This study searches among 8 crystals of space group F-43m that contain oxygen for one with a band gap of 4.4 eV, to within 0.1 eV, calculating candidates one by one with G0W0@PBE in VASP 6.6.1. Structural relaxation was carried out in advance with PBE, and the values were calculated for those structures. Each candidate's mean atomic mass, which is already available, is given in the table below.

| candidate | mean atomic mass (u) |
|---|---|
| SrHfMoO6 | 50.89 |
| HfTiO4 | 48.39 |
| HfSiO4 | 45.10 |
| SnSiO4 | 35.13 |
| BaSrMgWO6 | 52.91 |
| RbSrLaTeO6 | 53.56 |
| GeCO4 | 24.77 |
| BaCaYNbO6 | 45.52 |

Previous work on crystals of space group F-43m that contain oxygen indicates that a higher mean atomic mass usually accompanies a smaller band gap. This relation helps decide which candidate to try next.

The first calculation, for HfTiO4, yields a band gap of 6.3 eV.

The value is above the target. The next candidate therefore has a higher mean atomic mass: BaSrMgWO6, at 52.91 u, gives 4.4 eV.

With a result of 4.4 eV, BaSrMgWO6 meets the target of 4.4 eV. The search took two runs.